The goal is the biaxial strain in the (001) plane that brings the volume per atom of Ba4ZrHfTi2O12 (I4/mmm) to 14.062 Å³, within 0.010 Å³. We calculate with PET-OMat-S in UPET 0.3.1. Runs exist only at the following settings: -0.5, 0, +0.5 and +1 %.

The first run, at +1 %, gives 14.249 Å³. Because the value is too high and stretching a crystal usually gives it more volume, the search chooses 0 % next. That run returns 14.056 Å³. This lies within the tolerance, so the search stops. Interpolating between runs puts exactly 14.062 Å³ at about +0.031 %.